The target was a minimum direct gap of 2.200 eV, within 0.020 eV, for Al2SeS (P-6m2), to be reached by choosing the biaxial strain in the (0001) plane. The calculations were done with PBE+D3(BJ)+SOC in GPAW. The structures used here had first been relaxed with PBE+D3(BJ). The calculations could be set up only at the following settings: 0, +0.8, +1.6 and +2.4 %.

The first calculation was done at 0 % and gave 2.324 eV. Because the first run had already used an extreme setting and its value was too high, the search could only move in one direction. The next run used +1.6 %, which gave 2.023 eV. From the last two runs, a linear estimate placed the target near +0.66 %. The closest setting that could be used was +0.8 %, where the value was 2.213 eV. That value was close enough to 2.200 eV, and the search stopped there, having taken three runs.